Setting the strain along [010] under uniaxial stress to match a wanted mean nearest-neighbour distance for Zn6TeSe3S2 (Cm)

This search looks for the strain along [010] under uniaxial stress that brings the mean nearest-neighbour distance of Zn6TeSe3S2 (Cm) to 2.3863 Å within 0.0004 Å, using VASP with PBEsol. Calculations are possible at -3.6, -2.4, -1.2 and 0 %, and at no other settings.

We start at 0 % and get 2.3883 Å. We know that stretching a crystal usually moves its atoms apart. With the current value too high, the workflow steps to -2.4 % and obtains 2.3829 Å. From the last two runs, a linear estimate lands at about -0.9 %. The closest setting we have is -1.2 %. There the value is 2.3861 Å. That is close enough to 2.3863 Å, and the search ends after three runs.